# A crystal with the target Debye temperature among crystals with the rock-salt structure

This entry records a search among 8 crystals with the rock-salt structure for a Debye temperature of 217.94 K, within 8.00 K. I run PET-MAD-S 1.6+D3(BJ) in UPET for one candidate at a time. For reference, here is the mean nearest-neighbour distance of every candidate from earlier calculations.

| candidate | mean nearest-neighbour distance (Å) |
|---|---|
| SrS | 3.008 |
| SrTe | 3.324 |
| MgS | 2.588 |
| SrO | 2.572 |
| SrSe | 3.116 |
| CaSe | 2.952 |
| MgTe | 2.952 |
| CaS | 2.835 |

In earlier results for crystals with the rock-salt structure, the mean nearest-neighbour distance and the Debye temperature mostly move in opposite directions, with a larger mean nearest-neighbour distance usually meaning a lower Debye temperature. This guides my choice. My first calculation is for SrS. The result is 344.84 K. Too high, so I move to a larger mean nearest-neighbour distance and pick SrTe (3.324 Å). The result is 216.13 K. The result is close enough to 217.94 K, which makes this the crystal I was after.